# BiSb3Te2Se4 (single layer): share of Se replaced by S required for a given lattice parameter a

This search determined the share of Se replaced by S at which the lattice parameter a of BiSb3Te2Se4 (single layer) equalled 4.091 Å within 0.007 Å, using PET-OMat-S in UPET. Calculations could be carried out only at 0, 25, 50, 75 and 100 %.

At 50 %, the starting point, the result was 4.173 Å. With the result too high and no direction yet known, the next run was placed at 0 %. It gave 4.219 Å.

The previous step had gone the wrong way. With the direction reversed, the next run at 100 % gave 4.088 Å. With this value inside the tolerance, the search was complete after three runs.